Looking for the biaxial strain in the (001) plane that gives Cd2TeSe (P-4m2) a volume per atom of 32.01 Å³ (within 0.02 Å³). Using PBE+SOC in SIESTA. The available settings are -2.4, -1.6, -0.8 and 0 %. Nothing in between can be run.

First run at 0 %: 32.49 Å³. Value too high at this point. Stretching a crystal usually gives it more volume, so we try −1.6 % next. The run gives 32.19 Å³. From a straight line through the last two results: about −2.56 %. Nearest setting, −2.4 %, gives 32.02 Å³. That is within the tolerance. We stop here.